Searching among films that contain gallium for a given ionisation energy

Which of 16 films that contain gallium has an ionisation energy of 5.93 eV, to within 0.05 eV? The ionisation energy is calculated with AM05 in SIESTA, one candidate at a time. The crystal structures had been relaxed beforehand with PBE. The table below gives the band gap of each candidate, taken from earlier calculations.

| candidate | crystal structure | film | band gap (eV) |
|---|---|---|---|
| Ga2BiP(11-20) | R3m | 8.4 Å | 0.733 |
| Ga2S3(010) | Cc | 6.6 Å | 2.023 |
| Ga5SbAs4(11-20) | R3m | 8.3 Å | 1.048 |
| GaSe(11-20) | NiAs type | 7.7 Å | 0.784 |
| Ga3B2SbAs4(11-20) | R3m | 3.9 Å | 1.354 |
| Al2GaInN4(11-20) | P3m1 | 8.1 Å | 1.317 |
| Al5GaAs6(10-10) | P31m | 18.2 Å | 1.345 |
| GaInP2(11-20) | P3m1 | 4.0 Å | 1.942 |
| Al2GaP3(11-20) | P3m1 | 3.9 Å | 2.141 |
| Ga3AlAs4(010) | Cm | 6.1 Å | 0.366 |
| Al2Ga3Sb5(11-20) | R3m | 8.8 Å | 0.785 |
| Al2GaAs2P(010) | Imm2 | 12.0 Å | 1.133 |
| Ga2InSbAs2(11-20) | P3m1 | 10.7 Å | 0.755 |
| AlGa2InAs4(11-20) | R3m | 4.1 Å | 1.831 |
| GaAgSe2(110) | I-42d | 4.3 Å | 2.289 |
| AlGaSbAs(11-20) | R3m | 4.2 Å | 1.617 |

Among films that contain gallium, a larger band gap has mostly gone with a higher ionisation energy in earlier results, and this guides which candidate to try.

Starting with Ga5SbAs4(11-20), the calculation gives 4.75 eV. That is too low, so we turn to a crystal with a larger band gap: GaAgSe2(110), whose band gap is 2.289 eV. It gives 5.96 eV. This is the crystal that meets the target of 5.93 eV, and we stop after two runs.